Search among films that contain sulfur for a specified electron affinity

Among 10 films that contain sulfur, a crystal with an electron affinity of 4.486 eV (tolerance 0.050 eV) is sought. Candidates are calculated one after the other with LDA using SIESTA. Values of the band gap are available for all candidates from earlier calculations. They are set out in the following table.

```
candidate       crystal structure    film  band gap (eV)
CaSO4(001)                   Cmcm  10.5 Å            5.8
MgCdS2(11-20)                P3m1   8.1 Å            2.7
CdS(110)              zinc blende  14.4 Å            1.6
Cd2SeS(100)                Pmn2_1   6.2 Å            2.1
SnS(010)                     Pnma   6.0 Å            0.7
Mg4Se3S(11-20)                R3m   6.2 Å            2.7
Al2S3(10-10)                 R-3c   5.2 Å            2.7
ZnCd2Te2S(010)               Imm2   4.3 Å            1.5
CdHgS2(11-20)                 R3m   8.3 Å            1.3
PdS2(010)                    Pbca   5.6 Å            0.6
```

The choice is guided by earlier results for films that contain sulfur, in which the electron affinity is mostly smaller where the band gap is larger.

The first candidate is Cd2SeS(100), and its electron affinity comes out as 3.981 eV.

The value falls short of the target. Next, CdHgS2(11-20) is chosen for its smaller band gap (1.3 eV), and 4.509 eV is obtained.

The target, 4.486 eV, is met by this crystal, which is therefore the one sought.